Aim of this experiment: find the strain along [110] under uniaxial stress that brings the volume per atom of Sr2TiSnO6 (Fm-3m) to 12.63 Å³ (tolerance 0.01 Å³). Method: rigid-ion Morse, as implemented in LAMMPS. In this protocol, the allowed settings are fixed to -2.4, -1.6, -0.8 and 0 %. Intermediate settings cannot be run.

Run 1 is made at 0 %. Result: 12.73 Å³. Known from physics: stretching a crystal usually gives it more volume. With the current value too high, the search moves to -0.8 % and obtains 12.68 Å³.

Drawing a straight line through the last two results, we expect the target near -1.60 %. The closest setting we can use is -1.6 %. It gives 12.63 Å³. The target is reached within the tolerance after three runs, and the search is complete.